We look for a crystal among 9 crystals of space group P3m1 with a minimum direct gap of 1.31 eV, to within 0.10 eV. Each run covers one candidate, with LDA in ABINIT 10.8.3. Before these calculations, all structures had been relaxed with r2SCAN. Known mean atomic masses of the candidates:

```
candidate  mean atomic mass (u)
Cd3SeS2                      80
GaAlN2                       31
Mg3SeS2                      36
SiC                          20
SrGaSnH                      69
Zn3SeS2                      57
TiSiC2                       25
ScBN2                        21
YGa2BN4                      37
```

For crystals of space group P3m1, earlier results link a higher mean atomic mass mostly to a smaller minimum direct gap. The next candidate is chosen accordingly.

We start with YGa2BN4. Its minimum direct gap comes out as 1.78 eV. Too high. We move to a higher mean atomic mass and take Zn3SeS2 (57 u), which gives 1.33 eV. This crystal is therefore the one looked for. Search complete after two runs.